This section identifies which of 13 crystals that contain antimony has a Young's modulus of 46 GPa, within 6 GPa. We calculated candidates one by one with PBEsol in the unnamed plane-wave code. The table below lists the mean nearest-neighbour distance of each candidate from earlier calculations.

| candidate | structure | mean nearest-neighbour distance (Å) |
|---|---|---|
| AlGaIn2Sb3As | Cm | 2.60 |
| V4Fe4Bi3Sb | P-43m | 2.51 |
| BaNa4SrCd2Sb4 | Pm | 3.09 |
| MgSn2Sb2 | R-3m | 2.96 |
| Al2GaSbAs2 | P3m1 | 2.49 |
| Gd4BiSbO4 | P4/mmm | 2.49 |
| LaPtSb | P-6m2 | 2.86 |
| Ti2GaPt2Sb | I-42d | 2.57 |
| ZrTiCo2Sb2 | P-4m2 | 2.56 |
| AlIn4Sb5 | R3m | 2.77 |
| K5Sr2Sb3 | I4/mmm | 3.51 |
| YScSb | P4/nmm | 3.05 |
| MgBiSbO6 | P4_2nm | 2.02 |

Among crystals that contain antimony, a larger mean nearest-neighbour distance mostly goes with a lower Young's modulus, according to earlier results. This trend guided the search.

The first calculation, for Ti2GaPt2Sb, gives 157 GPa. The value is too high. The next candidate, BaNa4SrCd2Sb4, has a larger mean nearest-neighbour distance of 3.09 Å and gives 38 GPa. A straight line through the last two results puts the target at a mean nearest-neighbour distance of about 3.06 Å. Of the remaining candidates, YScSb comes nearest (3.05 Å). It gives 112 GPa. The search ended without a match. From the results so far and the search rule, the wanted crystal should have a mean nearest-neighbour distance between 3.05 Å and 3.09 Å. None of the untried candidates lies in this range. The closest result was that of BaNa4SrCd2Sb4, with 38 GPa.